Search over 16 crystals of space group I4/mmm for a shear modulus of 102 GPa, within 5 GPa. One MACE-MPA-0 calculation per candidate, run in MACE 0.3.16.

From earlier calculations, the mean nearest-neighbour distance of each candidate is known:

```
candidate      mean nearest-neighbour distance (Å)
Hf2Ta3C5                                      2.24
CrSi2                                         2.48
CaMn2Ga2                                      2.65
SrGe4                                         2.80
BaRu2Bi2                                      2.85
K2La2Si3O10                                   1.96
SnPb4Se5                                      3.07
Pb4TeSe2S                                     3.07
Zr2MoN3                                       2.23
Zn2Ni5Cu                                      2.53
ZrPt8                                         2.82
ThCr2Ge2                                      2.62
TaNbAl2Pb4O12                                 2.12
MgAu2                                         2.86
NbNi2Si2                                      2.35
Al8Co4Ni2PtRh                                 2.50
```

Among crystals of space group I4/mmm, a larger mean nearest-neighbour distance has mostly gone with a lower shear modulus in earlier results. The search uses this to pick candidates. First candidate: ThCr2Ge2, shear modulus 28 GPa. Too low, so a crystal with a smaller mean nearest-neighbour distance is next: Zr2MoN3 (mean nearest-neighbour distance 2.23 Å). It gives 102 GPa. This crystal is the one that was looked for, and the search ends.